The aim is to find the biaxial strain in the (001) plane at which the volume per atom of NiPdPt2Si4 (Pm) comes to 14.23 Å³, within 0.02 Å³, using PBEsol calculations in SIESTA 5.4.2. Calculations can be carried out only at the following settings: -1.5, -0.75, 0, +0.75 and +1.5 %.

At 0 %, the first run gives 14.12 Å³. It is known that stretching a crystal usually gives it more volume. With the current value too low, the search moves to +0.75 %, and the run returns 14.23 Å³. Here the result falls within the tolerance, which concludes the search.